Search over share of Al replaced by In for the density of AlFeCo2 (Heusler)

AlFeCo2 (Heusler): the share of Al replaced by In that gives a density of 8.2 g/cm³ within 0.1 g/cm³ is sought. Each run uses PBEsol in VASP. Only 0, 33.3, 66.7 and 100 % are open for calculation.

First run at 66.7 % gives 8.8 g/cm³.

Result too high, direction unknown. At 0 %: 7.5 g/cm³.

A straight line through the last two runs reaches the target near 36 %. Nearest available setting 33.3 % gives 8.2 g/cm³.

This result is close enough to 8.2 g/cm³, and the search ends.